Aim of this series: pick out, from 10 crystals that contain lead, a crystal with a band gap of 1.97 eV within 0.09 eV, calculating one candidate at a time with revPBE in PySCF. The calculations started from structures already relaxed with PBE. The mean atomic mass of each candidate was already known:

```
candidate	mean atomic mass (u)
PbZrO3 (cubic perovskite)	69.28
ZrTiPb2O6 (P4/mmm)	64.95
AgPb (CsCl type)	157.53
Cd2Pb2Se3S (Pm)	113.52
BaZr2PbO6 (P4/mmm)	62.30
Si3Ge4Pb (Amm2)	72.75
CsPbBr3 (cubic perovskite)	115.96
PbTiO3 (P4mm)	60.61
Pt3Pb (Cu3Au type)	198.11
HfPbO3 (cubic perovskite)	86.74
```

Earlier results for crystals that contain lead showed that those with a higher mean atomic mass mostly had a smaller band gap. This guided the choice of candidates. The first crystal calculated was Pt3Pb, with a result of 0.00 eV. Since the value was too low, the next candidate needed a lower mean atomic mass. CsPbBr3, at 115.96 u, was run and gave 1.93 eV. The value fell within the tolerance, so the search ended with this crystal.